**Target minimum direct gap in crystals that contain gallium**

The aim is to find which of 16 crystals that contain gallium has a minimum direct gap of 1.04 eV, within 0.06 eV. The minimum direct gap is calculated for one candidate at a time with HSEsol in VASP 6.6.1. The calculations use geometries relaxed earlier with PBE+D3(BJ).

For each candidate, the mean atomic mass is available in advance:

| candidate | mean atomic mass (u) |
|---|---|
| TaGaSe2S2 (Pm) | 78.79 |
| GaInS2 (P-6m2) | 62.17 |
| GaInS2 (P-3m1) | 62.17 |
| GaCuBr4 (C2/m) | 75.48 |
| ScGaS3 (P3m1) | 42.17 |
| AlGa2InTe4 (P3m1) | 98.96 |
| GaInS2 (P6_3mc) | 62.17 |
| GaSe (P6_3/mmc) | 74.35 |
| GaTe (P-6m2) | 98.66 |
| GaCuCl4 (C2/m) | 45.84 |
| GaAuCl4 (C2/m) | 68.08 |
| AlGa2InSe4 (P3m1) | 74.64 |
| GaInSe2 (P-6m2) | 85.62 |
| GaAuBr4 (C2/m) | 97.72 |
| GaSe (P-6m2) | 74.35 |
| Ga2SeS (P-3m1) | 62.62 |

The candidates are crystals that contain gallium. For such crystals that contain gallium, earlier results link a higher mean atomic mass with a smaller minimum direct gap in most cases. The choice relies on this link. The search starts with GaInS2 (P6_3mc), which gives 1.81 eV. Since the value is above the target, a crystal with a higher mean atomic mass is chosen next. This is GaInSe2 (85.62 u), which gives 1.06 eV. This is within the tolerance. The search ends after two runs with this crystal.